# Which share of Bi replaced by As gives Bi3SbTe3Se3 (single layer) the lattice parameter a we want?

Here the task is to tune the share of Bi replaced by As until the lattice parameter a of Bi3SbTe3Se3 (single layer) is 3.84 Å, within 0.02 Å. The runs are done with SevenNet-0+D3(BJ) in SevenNet 0.13.0. Keep in mind that runs exist for 0, 33.3, 66.7 and 100 % only.

We start at 0 % and get 4.20 Å. Our first run sat at the end of the range of settings, and its value came out too high. Only settings on one side remain, so we try 66.7 % next, which gives 3.97 Å. We are closer now, but still short of the target. Going further to 100 % gives 3.84 Å. That meets the target of 3.84 Å within the tolerance, and the search ends.